The question was which pressure gave V2Se5 (I4/mmm) a density of 5.2 g/cm³, within 0.1 g/cm³. It was answered with calculations using PBEsol in VASP. The workflow allowed runs at 0, 1.5, 3 and 6 GPa and at no other settings.

At 0 GPa, the first run gave 3.5 g/cm³.

The run left the value too low. As pressure raises the density, the setting was moved to 1.5 GPa, and the result was 3.6 g/cm³.

The last step had gone the right way but not far enough, so the next run was made at 3 GPa, further on. It gave 3.8 g/cm³.

The direction was right but the distance too short, so 6 GPa was tried next and gave 5.1 g/cm³.

The result lay close enough to the target of 5.2 g/cm³, so the search stopped here.

All runs were recorded in the following table in the sequence in which they were made.

| pressure (GPa) | density (g/cm³) |
|---|---|
| 0 | 3.5 |
| 1.5 | 3.6 |
| 3 | 3.8 |
| 6 | 5.1 |